In this exercise, we look for the biaxial strain in the (0001) plane at which TiNbAlC (P-6m2) has a mean nearest-neighbour distance of 2.300 Å, to within 0.001 Å. The calculations use PBEsol in VASP 6.6.1. The settings you can choose from are -1, -0.5, 0, +0.5 and +1 %, and nothing in between can be run.

At 0 %, the first calculation gives 2.303 Å. At this point the result is too high, and stretching a crystal usually moves its atoms apart. The search therefore continues with −0.5 %, which yields 2.300 Å. This is within the tolerance, so the search ends here.